## A search among phosphorus-doped crystals for a prescribed change in volume per atom

Which of 11 phosphorus-doped crystals has a change in volume per atom of 2.714 %, within 0.200 %? The candidates are calculated one by one with PBEsol in the unnamed plane-wave code. The distance to the site's neighbours of each candidate is known from earlier calculations and is listed below.

| candidate | crystal structure | defect | mean distance to neighbours (Å) |
|---|---|---|---|
| Y2Ti2O7 | Fd-3m | P-doped, cell of 44 atoms | 2.3933 |
| PbSbS2Br | C2/m | P-doped, cell of 30 atoms | 2.7285 |
| Cd5HgS6 | P3m1 | P-doped, cell of 36 atoms | 2.4855 |
| GeO2 | P3_121 | P-doped, cell of 27 atoms | 1.5533 |
| Ga6In2Sb3As5 | P3m1 | P-doped, cell of 48 atoms | 2.4335 |
| ZrHfC2 | R-3m | P-doped, cell of 28 atoms | 2.4625 |
| BaLa2PdO5 | P4/mbm | P-doped, cell of 36 atoms | 2.1638 |
| ZnGaNO | Pca2_1 | P-doped, cell of 32 atoms | 2.2314 |
| HfS2 | I4_1/amd | P-doped, cell of 24 atoms | 2.5618 |
| YB6 | Pm-3m | P-doped, cell of 56 atoms | 1.8840 |
| ZnCu2GeS4 | Pmn2_1 | P-doped, cell of 32 atoms | 2.2473 |

Within phosphorus-doped crystals, earlier results show a smaller change in volume per atom mostly accompanying a larger distance to the site's neighbours, which guides the selection.

The first crystal calculated is P-doped HfS2, with the result -0.698 %. Since the value is too low, a candidate with a smaller distance to the site's neighbours follows, namely P-doped YB6 with 1.8840 Å. The calculation gives 2.822 %. This crystal is the one looked for, and no further candidates need to be examined.